I wanted to find which of 12 crystals of 5 elements has an effective electron mass of 0.80 mₑ, within 0.05 mₑ, calculating the effective electron mass for one candidate at a time with PBE in VASP 6.6.1.

From earlier calculations I already have the band gap for every candidate, as shown in the following table.

| candidate | band gap (eV) |
|---|---|
| BaSrZrHfO6 (P2/m) | 3.35 |
| Zr2HfSnPb4O12 (I4mm) | 2.29 |
| YSc4Al2InN8 (Cm) | 2.17 |
| CsRbPtBr3Cl3 (R3m) | 1.67 |
| MgZnCdHgSe4 (Aem2) | 0.62 |
| Hf2PdPtSiGe (Pmm2) | 0.69 |
| Al2Ga4As3P2N (C2) | 0.48 |
| Mg4SiGe2SnN8 (P1) | 2.43 |
| Li4Hf2SiGeO10 (P-4m2) | 4.51 |
| Al2GaIn2As4P (Cm) | 0.52 |
| KLaMgWO6 (F-43m) | 2.57 |
| LuYTaNbO8 (P2) | 3.57 |

Among crystals of 5 elements, earlier results indicate that a larger band gap usually comes with a larger effective electron mass. This tells me which candidate to try. I began with Al2Ga4As3P2N, whose effective electron mass I calculated as 0.07 mₑ. Since the value falls short of the target, I took CsRbPtBr3Cl3, whose band gap is larger at 1.67 eV. The result was 0.78 mₑ. That matches the target of 0.80 mₑ within the tolerance, so this is the crystal I was after.